Target: an ionisation energy of 5.654 eV, within 0.100 eV. Candidates: 16 films with (10-10) faces that contain nitrogen. Each is calculated in turn with PBEsol in the unnamed plane-wave code. Input data: the band gap of each candidate, from earlier calculations.

| candidate | crystal structure | film | band gap (eV) |
|---|---|---|---|
| InN(10-10) | wurtzite | 9.2 Å | 0.344 |
| AcN(10-10) | wurtzite | 3.7 Å | 0.234 |
| Ga4BN5(10-10) | – | 14 Å, B at the surface | 1.878 |
| GaIn5N6(10-10) | P31m | 5.2 Å | 0.319 |
| CdCN2(10-10) | R-3m | 6.1 Å | 0.589 |
| ScGaN2(10-10) | R-3m | 3.6 Å | 0.993 |
| Al3GaIn2N6(10-10) | – | 9 Å, In at the surface | 1.194 |
| Mg3N2(10-10) | P6_3/mmc | 12.0 Å | 0.314 |
| Al3GaB2N6(10-10) | – | 9 Å, B at the surface | 3.223 |
| Al4As3N(10-10) | – | 14 Å, N at the surface | 0.911 |
| AlN(10-10) | wurtzite | 13.5 Å | 2.748 |
| GaN(10-10) | wurtzite | 8.3 Å | 1.635 |
| Sc2InN3(10-10) | P-3m1 | 11.1 Å | 0.332 |
| AlGa3In2N6(10-10) | P31m | 4.9 Å | 0.735 |
| ScInN2(10-10) | R-3m | 3.8 Å | 0.439 |
| Sc2Al3GaN6(10-10) | – | 9 Å, Sc at the surface | 2.124 |

Guide for the search: earlier results for films with (10-10) faces that contain nitrogen. In these, the ionisation energy is mostly higher where the band gap is larger.

1. Run 1: InN(10-10). Result: 5.181 eV.
2. Too low. The next pick is AlGa3In2N6(10-10), whose band gap is larger, at 0.735 eV. It gives 5.184 eV.
3. Since the value is too low, ScGaN2(10-10) follows. Its band gap of 0.993 eV is larger. The calculation gives 4.476 eV.
4. The rule of thumb fails for ScGaN2(10-10). Its result lies further from the target. Other factors besides the band gap matter. Since the value is too low, Sc2Al3GaN6(10-10) follows. Its band gap of 2.124 eV is larger. The calculation gives 3.856 eV.
5. The result for Sc2Al3GaN6(10-10) moved away from the target. This goes against the rule of thumb. The band gap is not all that counts. Since the value is too low, Al3GaB2N6(10-10) follows. Its band gap of 3.223 eV is larger. The calculation gives 6.254 eV.
6. A linear estimate from the last two results gives a band gap of about 2.948 eV. The closest remaining candidate is AlN(10-10), with 2.748 eV. Its result is 5.719 eV.

This is the crystal looked for. The search concludes.